### Candidates from films that contain aluminium with a prescribed ionisation energy

Which of 9 films that contain aluminium has an ionisation energy of 4.780 eV within 0.040 eV? To answer this, candidates were calculated one after another using PBEsol as implemented in VASP. Prior to these calculations, the geometries were optimised with PBE. The table below gives the band gap of each candidate, taken from earlier calculations.

```
candidate           crystal structure    film  band gap (eV)
Al2PN(11-20)                     P3m1   5.2 Å           1.35
ScAlO3(11-20)                     R3c  10.2 Å           3.86
Al4SbAsP2(010)                     Cm  10.1 Å           0.65
Sc3Al2N5(010)                    Immm   8.9 Å           0.64
NaAlO2(010)                    Pna2_1  10.6 Å           2.96
Ga3AlAs4(010)                      Cm   4.1 Å           1.83
AlIn4Sb3As2(11-20)                R3m   9.0 Å           0.75
Al2Ga2SbAs3(11-20)                R3m  10.4 Å           0.60
AlGaInAs3(010)                   Imm2  10.4 Å           0.74
```

Previous results for films that contain aluminium show a general tendency for the ionisation energy to be higher when the band gap is larger, and candidates were chosen with this in mind.

The first calculation, for ScAlO3(11-20), yields an ionisation energy of 6.740 eV. As the result exceeds the target, we turned to AlIn4Sb3As2(11-20), whose band gap is smaller (0.75 eV). The calculated value is 4.790 eV. The search thus ends with this crystal, whose value agrees with the target of 4.780 eV within the tolerance.